## Search over biaxial strain in the (10-10) plane for the maximum zone-centre phonon frequency without LO shift of MoP (WC type)

Goal: find the biaxial strain in the (10-10) plane at which MoP (WC type) has a maximum zone-centre phonon frequency without LO shift of 376.18 cm⁻¹, within 1.00 cm⁻¹. We use SevenNet-l3i5 calculations in SevenNet 0.13.0. Values are available at -2, -1, 0, +1 and +2 %. Other settings have no entries.

The first run, at 0 %, gives 370.34 cm⁻¹. This is too low. One run does not show which way to go, so a second run is made at +1 %. It gives 365.43 cm⁻¹. The last two runs give a linear estimate of about -1.2 %. The next run is at -1 %, the nearest available setting. It gives 376.10 cm⁻¹. This is within the tolerance. The search ends here.